Finding the biaxial strain in the (001) plane at which BaZr2PbO6 (Amm2) has the desired mean nearest-neighbour distance

This search concerns BaZr2PbO6 (Amm2): which biaxial strain in the (001) plane brings its mean nearest-neighbour distance to 2.185 Å, within 0.001 Å? Each run is a calculation with PBEsol in VASP. Only the settings 0, +1.5, +3 and +4.5 % are available for runs.

A first run is made at 0 %. It gives 2.165 Å. As stretching a crystal usually moves its atoms apart, and the present result is too low, the setting +1.5 % lies on the appropriate side. Its run gives 2.177 Å.

A linear estimate through the two latest runs gives about +2.5 %. The run at the nearest setting, +3 %, yields 2.185 Å. Since this is within the tolerance, the search is closed, having taken three runs in total.